Goal: find which of 10 crystals that contain selenium has a formation energy of -0.76 eV/atom, within 0.01 eV/atom. We calculate the formation energy one candidate at a time with PBE+D3(BJ) in GPAW 26.7.0.

For each candidate, the mean nearest-neighbour distance is already known from earlier calculations. The table collects these values.

```
candidate,structure,mean nearest-neighbour distance (Å)
HfReSe2S2,P-6m2,2.53
Zn2SeS,P-4m2,2.37
In8Te2Se5S,P3m1,2.69
GaSbTeSe2,C2/m,2.71
WMo3Se8,Pmm2,2.53
In6TeSe4S,Cm,2.68
W2Mo2Se5S3,Pm,2.45
Nb2Bi2TeSe7,Pm,2.63
Ta2Pt3Se9S,P3m1,2.54
ReMo3Se3S5,Pm,2.43
```

Within crystals that contain selenium, earlier results show that a larger mean nearest-neighbour distance mostly means a higher formation energy. The search relies on this rule for these crystals only.

First candidate: In8Te2Se5S. Its formation energy comes out at -0.43 eV/atom. We need a lower value and turn to W2Mo2Se5S3, with a smaller mean nearest-neighbour distance of 2.45 Å. It returns -0.76 eV/atom. The result meets the target of -0.76 eV/atom, so this crystal is the answer.